The aim is to find the strain along [001] under uniaxial stress that brings the volume per atom of TiNbSi4 (Amm2) to 14.49 Å³, to within 0.03 Å³. Calculations use PET-OMat-S in UPET. Any run has to use one of -3, -1.5, 0, +1.5 and +3 %.

Starting at 0 %, the calculation yields 14.73 Å³. Next comes −3 %, chosen because stretching a crystal usually gives it more volume and the value so far is too high. This run gives 14.47 Å³. That is close enough to the target of 14.49 Å³, and the search stops here. For exactly 14.49 Å³, interpolation between runs suggests about −2.77 %.